**Finding the pressure that gives GdScFe4 (F-43m) the wanted mean nearest-neighbour distance**

Using PBEsol in VASP, we search for the pressure that gives GdScFe4 (F-43m) a mean nearest-neighbour distance of 2.5875 Å, within 0.0030 Å. Only the settings 0, 3, 6 and 12 GPa were available for the calculations.

We start at 0 GPa, which gives 2.6073 Å.

The value so far is too high. Since pressure usually brings the atoms closer together, the next setting should lie on the side that corrects this, so we try 6 GPa, which gives 2.5729 Å.

A linear estimate from the last two runs puts the target near 3.5 GPa, so we run at 3 GPa, the closest setting available, and get 2.5891 Å.

With this result inside the tolerance, we can stop the search.

All of the runs described above are gathered in the table that follows, in the order they were made.

| pressure (GPa) | mean nearest-neighbour distance (Å) |
|---|---|
| 0 | 2.6073 |
| 6 | 2.5729 |
| 3 | 2.5891 |